For ZrI4 (C2/c), we seek the biaxial strain in the (001) plane at which the minimum direct gap comes to 1.742 eV within 0.006 eV, using PBE+D3(BJ) calculations in VASP 6.6.1. Calculations are available only at -2.25, -1.5, -0.75 and 0 %, so the answer must be chosen from these settings.

A first calculation at -0.75 % yields 1.694 eV. With the value below the target and no slope available from one run, a second run is made at -1.5 %, giving 1.663 eV. From a linear estimate based on the last two runs, the target should lie near +0.41 %. The run at 0 %, the nearest available setting, gives 1.741 eV. The result is within the tolerance, which ends the search after three runs.